Here 10 crystals of space group I4/mmm are searched for a band gap of 1.5 eV, within 0.1 eV, with one candidate at a time calculated by r2SCAN+D3(BJ) in GPAW 26.7.0. The structures used here had been relaxed beforehand with PBEsol. The following table gives the known mean atomic mass of each candidate.

```
candidate  mean atomic mass (u)
SrGa4                     73.30
MgZn2O3                   33.84
BaO2                      56.44
Au5Br4F                  132.35
BaZn2As2                  83.59
BaS2                      67.15
SrAl4                     39.11
SrIn4                    109.38
Li5Br4F                   37.33
BaSe2                     98.42
```

Earlier results for crystals of space group I4/mmm show that those with a higher mean atomic mass mostly have a smaller band gap, which guides the choice among these candidates.

First comes Au5Br4F, with a band gap of 0.0 eV.

That is too low, so a crystal with a lower mean atomic mass comes next: SrIn4, whose mean atomic mass is 109.38 u. It gives 0.0 eV.

Next, because the value is too low, comes BaZn2As2, whose mean atomic mass of 83.59 u is lower. Its result is 0.0 eV.

The value falls short, so the choice falls on a lower mean atomic mass: BaO2 (56.44 u) yields 2.6 eV.

Linear estimation from the last two results suggests a mean atomic mass of about 67.93 u. Nearest among those left is BaS2, with 67.15 u, which gives 1.5 eV.

Since this is within the tolerance of the target value, this crystal is the one that was looked for, found after five runs.